We search 9 crystals of space group Pmmn for a crystal whose mean nearest-neighbour distance is 2.4798 Å to within 0.0200 Å. Each candidate is calculated separately with r2SCAN+rVV10, using the unnamed code. For all candidates, the mean atomic mass is known in advance:

```json
[
  {"candidate": "Ta2O5", "mean atomic mass (u)": 63.13},
  {"candidate": "CrSBr", "mean atomic mass (u)": 54.65},
  {"candidate": "CrClO", "mean atomic mass (u)": 34.48},
  {"candidate": "TiTaC2", "mean atomic mass (u)": 63.21},
  {"candidate": "HfNbO4", "mean atomic mass (u)": 55.90},
  {"candidate": "Nb2O5", "mean atomic mass (u)": 37.97},
  {"candidate": "HfTiO4", "mean atomic mass (u)": 48.39},
  {"candidate": "Ni3Mo", "mean atomic mass (u)": 68.01},
  {"candidate": "V2O5", "mean atomic mass (u)": 25.98}
]
```

We can use a trend from earlier results for crystals of space group Pmmn: those with a higher mean atomic mass mostly show a larger mean nearest-neighbour distance.

Ta2O5 is the first candidate. Its result is 1.9040 Å. The value is too low. Ni3Mo, whose mean atomic mass is higher at 68.01 u, comes next and gives 2.4741 Å. This matches the target of 2.4798 Å within the tolerance, so this crystal is the one we were looking for, found after two runs.